Search among crystals of two elements for a target minimum direct gap

Among 10 crystals of two elements, one with a minimum direct gap of 4.3 eV is sought. The tolerance is 0.1 eV. Calculations use r2SCAN in GPAW 26.7.0 and cover one candidate per run. Structures were not relaxed in this step. They had been relaxed beforehand with PBE+D3(BJ). Known mean atomic masses of the candidates:

```
candidate,structure,mean atomic mass (u)
TeF4,P2_12_12_1,40.7
SnS2,CdI2 type,60.9
BaI2,Pnma,130.4
Bi2Se3,R-3m,131.0
InSe,P-6m2,96.9
WSe2,R3m,113.9
InSe,P6_3/mmc,96.9
HgSe,P3_221,139.8
SeF4,P2_12_12_1,31.0
CuI,P3m1,95.2
```

Among crystals of two elements, a higher mean atomic mass mostly goes with a smaller minimum direct gap. Earlier results show this. The search uses it as a guide.

The first candidate is InSe (P-6m2). Its minimum direct gap comes out as 0.7 eV.

Too low. The next pick is SeF4, whose mean atomic mass is lower, at 31.0 u. It gives 4.5 eV.

The last two results define a straight line. It reaches the target near a mean atomic mass of 34.5 u. TeF4 is the nearest candidate left, at 40.7 u. It gives 4.3 eV.

Its value meets the target of 4.3 eV within the tolerance. The search stops with this crystal.